The effective hole mass of 8 crystals that contain barium is not yet known. One with 1.37 mₑ, within 0.01 mₑ, is wanted. They are calculated one at a time with TPSS in Quantum ESPRESSO. The structures were relaxed with r2SCAN before these calculations. Earlier calculations provide the minimum direct gap of every candidate. The table shows them.

```
candidate	structure	minimum direct gap (eV)
Ba2MgB2O6	R-3m	5.10
BaMoS4	I4_1/a	1.28
Ba2ZrTiO6	P4/mmm	2.56
Ba2ZnB2O6	R-3m	4.03
Ba2CaB2O6	R-3m	4.60
BaO	rock salt	2.15
Ba3BPO7	P6_3mc	4.00
Ba3AlPO7	P6_3mc	3.84
```

For crystals that contain barium, earlier results link minimum direct gap and effective hole mass. A larger minimum direct gap usually comes with a larger effective hole mass. The next candidate is chosen on this basis.

BaO goes first and gives 1.03 mₑ. This is below the target. A candidate with a larger minimum direct gap is needed, and Ba3AlPO7 (3.84 eV) is chosen. It gives 1.37 mₑ. This is the crystal that was sought. The search ends.